The runs below seek the strain along [001] under uniaxial stress at which Ba2CaIrO6 (Fm-3m) has a density of 6.569 g/cm³, within 0.006 g/cm³. All of them were carried out with PBE in Quantum ESPRESSO. The settings available for runs are 0, +0.8, +1.6 and +2.4 %, and each run uses exactly one of them.

The first run, at 0 %, gives 6.640 g/cm³. The value so far was too high, and since stretching a crystal usually lowers its density, the search moved to +1.6 %, which gave 6.580 g/cm³. The previous step was in the right direction but too small. A run further on, at +2.4 %, returns 6.549 g/cm³. Although the target of 6.569 g/cm³ lies between the results of +1.6 % and +2.4 %, which are neighbours among the available settings, neither result is within the tolerance, so no setting was found. Of the two, +1.6 % is closer, at 6.580 g/cm³, and a straight line through both results reaches the target near +1.88 %.

The table below lists every run described above in the order in which it was carried out.

| strain (%) | density (g/cm³) |
|---|---|
| 0 | 6.640 |
| 1.6 | 6.580 |
| 2.4 | 6.549 |